## The electron affinity across films that contain sulfur and how to locate a target value

We have 12 films that contain sulfur and want one with an electron affinity of 3.435 eV, give or take 0.100 eV. The electron affinity is calculated with HSE06@PBE, using GPAW 26.7.0, for one crystal at a time. The crystal structures were relaxed beforehand with a different method, PBEsol.

From earlier calculations we already know the band gap of every candidate. These values are collected in the following table.

| candidate | crystal structure | film | band gap (eV) |
|---|---|---|---|
| In2S3(0001) | R-3c | 11.7 Å | 1.7 |
| SnSO(001) | P2_13 | 11.5 Å | 2.0 |
| PtS(101) | – | 9 Å, S at the surface | 1.2 |
| MgZn2S3(100) | I-4m2 | 7.7 Å | 3.9 |
| InBiS3(010) | P2_1/m | 7.7 Å | 2.5 |
| LiGaS2(110) | Pna2_1 | 10.1 Å | 3.0 |
| Y2SO2(11-20) | P-3m1 | 7.5 Å | 3.8 |
| MgZn2HgS4(11-20) | P3m1 | 3.9 Å | 3.5 |
| MgCdTeS(11-20) | P3m1 | 6.5 Å | 2.9 |
| Ge3TeSeS(010) | Cm | 7.9 Å | 1.2 |
| Rb3Sr3C3S2O7F3(11-20) | – | 8 Å, S at the surface | 4.2 |
| Mg3TeSeS(11-20) | P3m1 | 4.2 Å | 3.8 |

We can use what is known about films that contain sulfur. In earlier results, those with a larger band gap mostly had a smaller electron affinity, and we choose the next candidate accordingly.

The search starts at In2S3(0001), and the electron affinity we obtain is 5.705 eV. To bring the result down, we pick a crystal with a larger band gap, namely Y2SO2(11-20) at 3.8 eV. The calculation gives 1.537 eV. A straight line through the last two results puts the target at a band gap of about 2.8 eV. Of the candidates left, MgCdTeS(11-20) comes nearest, with 2.9 eV, and it gives 3.448 eV. This crystal meets the target of 3.435 eV within the tolerance, so it is the one we were looking for. The search took three runs.